Pressure required for a target change in volume per atom in MgZnSn2O4 (P4/nmm)

Question: at which pressure does the change in volume per atom of MgZnSn2O4 (P4/nmm) reach −5.0 %, within 0.2 %? The answer is obtained from MACE-MPA-0+D3(BJ) calculations in MACE. Calculations are available only at 1, 2, 3 and 4 GPa.

An initial calculation at 1 GPa gives −1.9 %.

The value from the first run, taken at the outermost setting, was too high. This left one side of the range open, and 3 GPa was tried next, with the result −5.0 %. This meets the target within the tolerance. No further runs were made.